Using VASP 6.6.1 with PBEsol, I determine at which pressure the lattice parameter c of TiTa2Co9 (P4/mmm) is 10.586 Å, to within 0.006 Å. My calculations are restricted to the settings 0, 2.5, 5, 7.5 and 10 GPa, so I cannot evaluate any value in between.

I begin with a run at 10 GPa and obtain 10.556 Å.

So far the value is too low. It is known that pressure usually shortens the lattice parameters. I therefore choose 7.5 GPa as the next setting and obtain 10.585 Å.

The result lies within the tolerance. I end the search after two runs.